The question is: what share of Nb replaced by Zr brings the lattice parameter a of Ta3Nb3Sn2 (Pmm2) to 5.430 Å, to within 0.008 Å? The calculations use PBE in CP2K. Only the following settings can be used in a run: 0, 33.3, 66.7 and 100 %.

The first run, at 0 %, gives 5.272 Å. The result of the first run, made at the edge of the range of settings, was below the target. This leaves settings on one side only. Of these, 33.3 % is run next, with the result 5.331 Å.

A linear estimate from the last two runs puts the target near 89 %. We use the closest available setting, 100 %. It gives 5.428 Å. The result meets the target of 5.430 Å within the tolerance. The search stops here.